Which of 12 crystals that contain niobium has a shear modulus of 64.8 GPa, within 5.0 GPa? Candidates are calculated one at a time with MACE-MPA-0 in MACE 0.3.16.

The table below collects the volume per atom of each candidate, known from previous calculations.

```
candidate     structure  volume per atom (Å³)
HfNb3O8            Pmmm                  12.4
NbGaP             P-62m                  15.7
TiNb2N3           P-3m1                  10.4
CsRbK2Nb4O12     I4/mmm                  13.8
Hf3Nb2C5           R-3m                  12.1
Nb2WMo2            Fmm2                  16.7
Y2TaNbO8           Immm                  13.7
Nb2AgRu          P4/mmm                  17.0
NbVC             P4/nmm                  12.3
ZrHfNb2Si8         Imm2                  15.7
HfNb2SiC2          P3m1                  13.7
ZrNb5              P2/m                  19.0
```

Previous data on crystals that contain niobium link a larger volume per atom to a lower shear modulus in most cases, and that steers which candidate comes next.

For ZrNb5, the first candidate, the calculated shear modulus is 25.3 GPa. Below target, so the next pick is Nb2AgRu, whose volume per atom, 17.0 Å³, is smaller. Result: 55.4 GPa. The linear estimate from the last two results is a volume per atom of about 16.4 Å³. Of the crystals left, Nb2WMo2, at 16.7 Å³, is nearest, and it gives 85.5 GPa. All three runs are done, and the search stops without a crystal that meets the target of 64.8 GPa. By the rule we followed and the values in hand, the volume per atom should lie between 16.7 Å³ and 17.0 Å³. Among the candidates not yet tried, none lies there. Best so far: Nb2AgRu, with 55.4 GPa.